Matching a desired longitudinal speed of sound across crystals of space group P2_1/m

Calculations with UPET 0.3.1 at the PET-OMat-S level were carried out candidate by candidate to find which of 10 crystals of space group P2_1/m has a longitudinal speed of sound of 3.472 km/s within 0.100 km/s.

The mean nearest-neighbour distance of each candidate is known from earlier calculations and is listed in the following table.

```
candidate	mean nearest-neighbour distance (Å)
CoPdB2	1.9852
LuScBiP	2.7717
Ag3SiP7	2.2921
SiGeSnN4	1.8161
Co2NiPd	2.4806
TaVNi6	2.4934
Ir2SiGe	2.4473
Cu3Ag3Sn2	2.6919
TiVSi4	2.4775
Ti2Ni2PtSi	2.4256
```

For crystals of space group P2_1/m, earlier results indicate that the longitudinal speed of sound is mostly lower where the mean nearest-neighbour distance is larger. We use this to guide the choice.

For the first candidate, TaVNi6, the calculation gives 5.666 km/s. With the result above the target, we turned to LuScBiP, whose mean nearest-neighbour distance of 2.7717 Å is larger, and found 3.549 km/s. This crystal is therefore the one that was looked for, and the search ends after two runs.